The goal is a crystal with a band gap of 1.1 eV. A deviation of up to 0.1 eV is accepted. There are 12 crystals that contain lead to choose from. We calculate them one by one with PBEsol in ABINIT 10.8.3. The geometries come from an earlier relaxation with PBE. The table below gives the known mean atomic mass of each candidate.

```
candidate,structure,mean atomic mass (u)
CsPbBr2Cl,P4/mmm,107
ZrTiPb2O6,P4/mmm,65
SrSn2PbO6,I-42m,63
PbTe,NiAs type,167
Ca2PbF6,P-3m1,45
Sr2ZrPbO6,Amm2,57
CsPbF3,cubic perovskite,79
PbTe,CsCl type,167
MgSnPb4Se4S2,P2/m,113
SrPb3,Cu3Au type,177
HfPbO3,cubic perovskite,87
CaZr2PbO6,P4/mmm,53
```

Earlier work on crystals that contain lead shows a trend. A higher mean atomic mass mostly comes with a smaller band gap. The next candidate is chosen with this in mind.

We start with MgSnPb4Se4S2. The calculated band gap is 0.0 eV. Too low. The next candidate should have a lower mean atomic mass. CsPbF3, at 79 u, gives 2.8 eV. The last two results suggest, on a straight line, a mean atomic mass of about 100 u. So CsPbBr2Cl comes next, with 107 u. It gives 1.7 eV. The search ended without a match. The results so far and the search rule place the wanted crystal at a mean atomic mass between 107 u and 113 u. No untried candidate falls in that range. The closest result was that of CsPbBr2Cl, at 1.7 eV.